This search looks for the pressure that brings the volume per atom of Si3GeC2 (P3m1) to 12.55 Å³ (tolerance 0.02 Å³). Calculations use PET-OMAD-S in UPET. The available settings are limited to 0, 2, 4 and 8 GPa, and the answer must be sought among these.

We started at 0 GPa and got 12.98 Å³.
The value so far is too high. Since pressure lowers the volume per atom, the next run uses 2 GPa, which gives 12.80 Å³.
Going by a linear estimate, about 4.8 GPa. The nearest setting is 4 GPa, giving 12.63 Å³.
Still not there, though the direction is right. At 8 GPa we get 12.54 Å³.
Close enough to 12.55 Å³, so we're done.